Question: at which strain along [010] under uniaxial stress does the transverse strain of PbTeO3 (P2_1/m) reach −0.483 %, within 0.080 %? The answer is obtained from SevenNet-0 calculations in SevenNet 0.13.0. Calculations are available only at -2, -1, +1 and +2 %.

The search begins at −2 % with a result of 0.762 %.

It is known that a crystal that is stretched in one direction usually shrinks across it. As the value so far is too high, the search continued with +1 %. The result was −0.433 %.

This meets the target within the tolerance. No further runs were made.